Which of 12 crystals that contain gallium has a band gap of 5.365 eV, within 0.200 eV? We calculate the band gap one candidate at a time with B3LYP in VASP. The calculations start from structures that had already been relaxed with PBEsol.

The following table collects the mean atomic mass, which is known in advance for all candidates.

| candidate | structure | mean atomic mass (u) |
|---|---|---|
| GaCuO2 | R-3m | 41.32 |
| AlGa2In3N6 | P31m | 49.58 |
| MgGa2O4 | spinel | 32.54 |
| Mg6ScAl2GaO12 | Pm | 23.02 |
| Ga2AsP | Ima2 | 61.34 |
| GaAl3As4 | P-43m | 56.29 |
| AlGaInN3 | P3m1 | 42.26 |
| AlGaIn2Sb4 | Pmm2 | 101.67 |
| GaAs | wurtzite | 72.32 |
| AlGaBi2O6 | R3 | 61.07 |
| AlGaInSb3 | Imm2 | 96.13 |
| ScGaCu2O4 | P-3m1 | 38.22 |

Earlier results for crystals that contain gallium show that those with a higher mean atomic mass mostly have a smaller band gap, and this guided the choice of candidates.

We begin with Ga2AsP, which gives 2.295 eV.

To raise the result, we choose a crystal with a lower mean atomic mass, Mg6ScAl2GaO12 at 23.02 u, which gives 5.361 eV.

The search ends with Mg6ScAl2GaO12, whose result of 5.361 eV meets the target of 5.365 eV, after two runs.